# Screening gallium-doped crystals for a given maximum gap near the Fermi level

We search 10 gallium-doped crystals for a maximum gap near the Fermi level of 0.451 eV, allowing 0.100 eV. The maximum gap near the Fermi level of each candidate is computed separately with PBEsol in the unnamed plane-wave code.

For each candidate, the distance to the site's neighbours is known from earlier calculations and is shown below.

```
candidate,crystal structure,defect,mean distance to neighbours (Å)
In2CdTe4,I-4,"Ga-doped, cell of 35 atoms",2.678
CuSbS2,Pnma,"Ga-doped, cell of 32 atoms",2.213
Cd4Te3S,Pmm2,"Ga-doped, cell of 32 atoms",2.687
Ba2In2O5,Ima2,"Ga-doped, cell of 36 atoms",2.123
BaSnO3,cubic perovskite,"Ga-doped, cell of 40 atoms",2.029
ZnAg2GeTe4,I-4,"Ga-doped, cell of 32 atoms",2.626
ZnIn2Se4,I-4,"Ga-doped, +0.75% biaxial strain in the (001) plane, cell of 35 atoms",2.458
HfTiO4,F-43m,"Ga-doped, cell of 24 atoms",1.831
Rb2SnCl6,Fm-3m,"Ga-doped, cell of 36 atoms",2.357
ZnSnF6,R-3,"Ga-doped, cell of 32 atoms",1.911
```

In earlier results for gallium-doped crystals, the distance to the site's neighbours and the maximum gap near the Fermi level mostly moved in opposite directions, with a larger distance to the site's neighbours matching a smaller maximum gap near the Fermi level. This informs which candidate comes next. The calculation for Ga-doped ZnSnF6, the first candidate, yields a maximum gap near the Fermi level of 3.830 eV. To bring the value down, the next candidate has a larger distance to the site's neighbours. This is Ga-doped In2CdTe4 at 2.678 Å, giving 0.695 eV. Too high. The next choice is Ga-doped Cd4Te3S, whose distance to the site's neighbours of 2.687 Å is larger, and its result is 0.398 eV. With this, the crystal that was looked for is found.